A search over biaxial strain in the (001) plane for a target band gap in Zn6Cd2Te2SeS5 (Cmm2)

We want to find the biaxial strain in the (001) plane at which Zn6Cd2Te2SeS5 (Cmm2) has a band gap of 1.724 eV, to within 0.006 eV. The calculations are done with HSE06@PBE in GPAW. We took the crystal structures from an earlier relaxation with PBE. The runs can only be carried out at the following settings: -1, 0, +1 and +2 %.

The starting point is 0 %, with a result of 1.670 eV. This is too low, and one point alone does not tell us which way to move. The second run, at -1 %, gives 1.585 eV. A straight line through the two latest points gives about +0.6 %. We run the nearest available setting, +1 %, and get 1.712 eV. The last change helped but did not go far enough. Going on to +2 % gives 1.741 eV. The search ends without a match. The settings +1 % and +2 % are neighbours, and the target of 1.724 eV lies between their results, but neither result is within the tolerance. The closer of the two is +1 %, with 1.712 eV. A straight line between the two results reaches the target at about +1.4 %.